**Searching crystals of space group R3 that contain oxygen for a given elastic constant C44**

The question is which of these 9 crystals of space group R3 that contain oxygen has an elastic constant C44 of 29 GPa, within 1 GPa. The elastic constant C44 is calculated with PBEsol in the unnamed plane-wave code, one candidate at a time.

Earlier calculations already provide the mean nearest-neighbour distance of all candidates:

```json
[
  {"candidate": "MgZnGe2O6", "mean nearest-neighbour distance (Å)": 1.9027},
  {"candidate": "MgZnSi2O6", "mean nearest-neighbour distance (Å)": 1.8169},
  {"candidate": "SrZnSn2O6", "mean nearest-neighbour distance (Å)": 2.0854},
  {"candidate": "Li4TaNbVBiO12", "mean nearest-neighbour distance (Å)": 1.9082},
  {"candidate": "ScAl2GaO6", "mean nearest-neighbour distance (Å)": 1.9116},
  {"candidate": "Y2ScAlO6", "mean nearest-neighbour distance (Å)": 2.0187},
  {"candidate": "MgHf2ZnO6", "mean nearest-neighbour distance (Å)": 2.0307},
  {"candidate": "MgZnSn2O6", "mean nearest-neighbour distance (Å)": 2.0354},
  {"candidate": "LaScFeBiO6", "mean nearest-neighbour distance (Å)": 2.0706}
]
```

Earlier results for crystals of space group R3 that contain oxygen show that those with a larger mean nearest-neighbour distance mostly have a lower elastic constant C44. That guides the choice of the next candidate.

Starting with MgZnGe2O6, the calculated elastic constant C44 is 56 GPa. Too high. The next candidate is Y2ScAlO6, whose mean nearest-neighbour distance is larger at 2.0187 Å, and it gives 77 GPa. Y2ScAlO6 broke the rule of thumb and moved the result away from the target, so more than the mean nearest-neighbour distance is involved. The search continues. To bring the value down, the next candidate has a larger mean nearest-neighbour distance: SrZnSn2O6 (2.0854 Å). The result is 29 GPa. That matches the target within the tolerance, so the search stops with this crystal.